# Finding the biaxial strain in the (001) plane that gives KF (rock salt) a chosen mean nearest-neighbour distance

At what biaxial strain in the (001) plane does the mean nearest-neighbour distance of KF (rock salt) reach 2.6000 Å, to within 0.0010 Å? We answer this with calculations using PBEsol+D3(BJ) in SIESTA. The choice is restricted to 0, +0.8, +1.6 and +2.4 %, since these are the only settings at which a run can be made.

Starting at +2.4 %, we find 2.5935 Å.
An extreme setting was used first, and it produced a value below what we want. The search can only go one way from there. The next run, with +0.8 %, gives 2.6061 Å.
The last two points, joined by a straight line, reach the target at about +1.57 %. At +1.6 %, the nearest setting, the result is 2.5995 Å.
The search is finished, since this value is close enough to 2.6000 Å. It took three runs.